### The density of states near the Fermi level of crystals that contain molybdenum: finding a match to a target

The target is a density of states near the Fermi level of 0.25 states/eV per atom, within 0.02 states/eV per atom, among 13 crystals that contain molybdenum. Each candidate is calculated separately with HISS in the unnamed plane-wave code. These calculations use structures previously relaxed with r2SCAN. The mean atomic mass of each candidate is already known:

| candidate | structure | mean atomic mass (u) |
|---|---|---|
| PtIrWMo | Pmmm | 166.8 |
| RhIrWMo | Pmmm | 143.7 |
| WMo8 | I4/mmm | 105.7 |
| Al3Ru4Mo | I4/mmm | 72.6 |
| AlIrWMo | Pmmm | 124.7 |
| MoSiGe | F222 | 65.6 |
| W2MoSi6 | Fmmm | 70.2 |
| HfMoSi | Ima2 | 100.8 |
| AlCuMo | Imma | 62.2 |
| Ta3WMo2 | P4/mmm | 153.1 |
| Mo2C | P-31m | 68.0 |
| IrRuWMo | Pmmm | 143.3 |
| MoC | WC type | 54.0 |

In earlier results for crystals that contain molybdenum, mean atomic mass and density of states near the Fermi level mostly rise together, a higher mean atomic mass coming with a higher density of states near the Fermi level. The next candidate is chosen accordingly. For Mo2C, the first candidate, the density of states near the Fermi level is 0.48 states/eV per atom. This is above the target. A candidate with a lower mean atomic mass should help, and MoC has one, at 54.0 u. Its result is 0.14 states/eV per atom. A straight line through the last two results puts the target at a mean atomic mass of about 58.5 u. Of the crystals left, AlCuMo comes nearest (62.2 u), and it gives 0.26 states/eV per atom. The search therefore ends here with the crystal sought.